Among 9 crystals of space group P4/mmm that contain boron, which has a density of 8.0 g/cm³, within 0.2 g/cm³? To find out, we calculated the density of one candidate at a time with PBE in the unnamed code. The mean atomic mass of every candidate is known in advance and is listed below.

```
candidate  mean atomic mass (u)
Ta2Si4B                    69.3
Al3BP2                     25.6
Al2B2As                    30.1
AlB2As3                    45.6
InBSe2                     70.9
CaB6                       15.0
ZrB2                       37.6
Ru3B2                      65.0
Ta2B2O                     79.9
```

Earlier results for crystals of space group P4/mmm that contain boron show that those with a higher mean atomic mass mostly have a higher density. We use this to guide the choice of candidates.

We started with CaB6, which gives 2.1 g/cm³.

Too low a value calls for a higher mean atomic mass. The next candidate is Ru3B2, at 65.0 u, and it gives 8.1 g/cm³.

With this result, the crystal is identified after two runs.